Screening of crystals that contain silicon for a target longitudinal speed of sound

Which of 12 crystals that contain silicon has a longitudinal speed of sound of 6.844 km/s, within 0.090 km/s, is determined by calculating the longitudinal speed of sound for one candidate at a time with PET-MAD-S 1.6 in UPET. For each candidate, the mean nearest-neighbour distance has been obtained in earlier calculations. The values are as follows.

\begin{tabular}{lr}
\hline
candidate & mean nearest-neighbour distance (Å) \\
\hline
BaLaAuSi3 (Amm2) & 2.6986 \\
SrSi2 (P4\_332) & 2.6803 \\
Zn4Si3GeN8 (P1) & 1.8208 \\
SiGe5 (P2\_1) & 2.4527 \\
SiGe5 (P-3m1) & 2.4288 \\
Hf6AlSiC4 (P-6m2) & 2.3642 \\
Hf5TiSi4 (P4/m) & 2.5902 \\
Si3Ge2Sn (P3m1) & 2.4297 \\
Si7Sn5 (Cm) & 2.4729 \\
Si4Ge4SnC (R3m) & 2.3230 \\
Hf3Rh3Si2Ge (P-6) & 2.5663 \\
HfNbSiC (R3m) & 2.3458 \\
\hline
\end{tabular}

A trend is known from earlier results for crystals that contain silicon: a larger mean nearest-neighbour distance mostly goes with a lower longitudinal speed of sound. It is applied here to guide the choice. The search starts with Hf6AlSiC4, which gives 5.328 km/s. As the last value lies below the target, Si4Ge4SnC, with a smaller mean nearest-neighbour distance of 2.3230 Å, follows. It yields 5.608 km/s. With the result too low, Zn4Si3GeN8 is calculated next, as its mean nearest-neighbour distance of 1.8208 Å is smaller. The value obtained is 7.758 km/s. For the target of 6.844 km/s, the mean nearest-neighbour distance of the wanted crystal is placed between 1.8208 Å and 2.3230 Å by the results so far and the search rule. No remaining candidate was found in this range. Of the three runs made, the closest result was given by Zn4Si3GeN8, at 7.758 km/s.